Matching a wanted elastic constant C12 within crystals that contain calcium

Which of 11 crystals that contain calcium has an elastic constant C12 of 26.26 GPa, within 3.00 GPa? To find out, I calculated the elastic constant C12 with MACE-MPA-0 in MACE for one candidate after another. Each candidate's formation energy is known from earlier calculations and is given in the following table.

| candidate | structure | formation energy (eV/atom) |
|---|---|---|
| CaNbSO2 | P4/mmm | -2.26 |
| Ca3PN | Pm-3m | -1.04 |
| CaBeSeS | P3m1 | -1.06 |
| Ca2LaIrO6 | R-3 | -2.44 |
| CaMg4Ta | P-6m2 | 0.26 |
| CaTi2SnO6 | P4/mmm | -2.79 |
| Ca5S4O | I4/mmm | -2.24 |
| BaCaTi2O6 | Fm-3m | -3.21 |
| Ca2SbPO6 | Fm-3m | -2.14 |
| SrCaRh3O8 | R3m | -1.62 |
| Ca6SiBiN2 | Fm-3m | -0.84 |

The choice of candidates follows earlier results for crystals that contain calcium: there, those whose formation energy is higher mostly have an elastic constant C12 that is lower.

1. I started with Ca5S4O, whose elastic constant C12 came out as 38.52 GPa.
2. To bring the value down, I turned to a crystal with a higher formation energy. That was Ca2SbPO6, at -2.14 eV/atom, which gave 99.70 GPa.
3. With Ca2SbPO6 the value moved away from the target, which the rule of thumb did not predict. The formation energy is not the whole story, and I continued. To bring the value down, I turned to a crystal with a higher formation energy. That was CaMg4Ta, at 0.26 eV/atom, which gave 26.87 GPa.

Since this result is within the tolerance, I stopped here. This is the crystal the search was for.